The task is to pick from 13 crystals of space group P-6m2 that contain phosphorus one whose minimum optical phonon frequency is 50.34 cm⁻¹, to within 4.00 cm⁻¹. I run PET-OMat-S calculations in UPET for one candidate after another.

I start from the volumes per atom found in earlier calculations, listed here for each candidate.

```
candidate,volume per atom (Å³)
Mn2PI,19.29
Sr3BiP,43.38
Ta2Nb3P5,16.10
Sr2AgAuP2,23.66
Co2GeP,12.83
Rb6AsP,43.72
Ni2PI,16.77
SrCdP,26.15
RbBa2PCl2,36.83
K6AsP,37.45
La2ZnP2Te,33.62
Ba2AgAuP2,26.50
Co2AsP,12.92
```

Among crystals of space group P-6m2 that contain phosphorus, a larger volume per atom has mostly gone with a lower minimum optical phonon frequency in earlier results, and this guides my choice.

I begin with Co2GeP and get a minimum optical phonon frequency of 164.69 cm⁻¹.

To bring the value down I need a larger volume per atom, so I calculate Rb6AsP (43.72 Å³) and find 35.81 cm⁻¹.

A straight line through the last two results puts the target at a volume per atom of about 40.24 Å³. Of the crystals left, K6AsP comes nearest (37.45 Å³), and it gives 50.60 cm⁻¹.

The result is within the tolerance, so this is the crystal I wanted.